# Looking through sheets that contain selenium for the right minimum direct gap

I went looking among 16 sheets that contain selenium for one with a minimum direct gap of 2.40 eV (tolerance 0.05 eV), running GPAW 26.7.0 with r2SCAN+D3(BJ) on one candidate after another. Here is the mean nearest-neighbour distance for each candidate, taken from earlier calculations:

```
candidate                            form  mean nearest-neighbour distance (Å)
W3MoSeS7                     single layer                               2.4122
Sn4TeSe4S3                   single layer                               2.6541
Hf2TeSeS2                        2 layers                               2.6167
GaInTeSe    turned 180°, Te over a hollow                               2.6281
Bi2Se3                       single layer                               2.8944
Hf2SeS3                      single layer                               2.5614
GaInSeS               parallel, Se over S                               2.4908
Pt4Se7S                      single layer                               2.4684
Ga4TeSe3                         2 layers                               2.4682
SnSeS                parallel, Se over Sn                               2.6244
Mo2SeS3                      single layer                               2.4200
W2Se3S                       single layer                               2.4667
Ga4SeS3                          2 layers                               2.3558
Ga4TeSeS2                    single layer                               2.4280
Al2SeS               parallel, Se over Al                               2.3777
WSe2                         single layer                               2.5301
```

From what we already know about sheets that contain selenium, a smaller minimum direct gap usually comes with a larger mean nearest-neighbour distance. That guided the next pick.

First up was Ga4TeSeS2, at 1.91 eV.

Too low. Next I took Ga4SeS3, whose mean nearest-neighbour distance is smaller (2.3558 Å), and got 2.38 eV.

So this one fits, and I did not need to look further.